## Dependence of the volume per atom of AlSb (zinc blende) on the strain along [110] under uniaxial stress

The question here is which strain along [110] under uniaxial stress gives AlSb (zinc blende) a volume per atom of 30.025 Å³, within 0.050 Å³. It is answered by a series of PBE calculations in VASP. Calculations are available only at the settings -3, -1.5, 0, +1.5 and +3 %.

Starting at 0 %, the calculation produces 30.253 Å³. It is established that stretching a crystal usually gives it more volume. Since the value so far is too high, the search moved to -1.5 %, where the calculation gave 30.017 Å³. The target is met at -1.5 %, where the calculation gives 30.017 Å³. This took two runs.